The density of AlAs (zinc blende) as a function of strain along [110] under uniaxial stress: search for the target value

For AlAs (zinc blende), the strain along [110] under uniaxial stress giving a density of 3.64 g/cm³ within 0.01 g/cm³ is located with optB88-vdW calculations in VASP. Calculations can be carried out only at -3, -1.5, 0, +1.5 and +3 %.

The calculation at 0 % yields 3.61 g/cm³. It is known that stretching a crystal usually lowers its density. With the current value too low, -3 % was therefore chosen next, and 3.67 g/cm³ was obtained.

A straight line through the last two runs reaches the target at about -1.5 %. The nearest available setting is -1.5 %, which gives 3.64 g/cm³. This is within the tolerance, and the search ends.